Using LDA in VASP, we searched for the biaxial strain in the (001) plane giving a density of 7.680 g/cm³ for Nb2AsP (Imm2), to within 0.008 g/cm³. The search was limited to the settings for which runs were possible, namely -2.25, -1.5, -0.75 and 0 %.

Starting at 0 %, we obtained 7.513 g/cm³. The result so far was too low. It is known that stretching a crystal usually lowers its density, so −0.75 % was chosen next and gave 7.569 g/cm³. A straight line through the last two runs reached the target at about −2.24 %. The nearest available setting was −2.25 %, which gave 7.676 g/cm³. This met the target of 7.680 g/cm³ within the tolerance after three runs in total.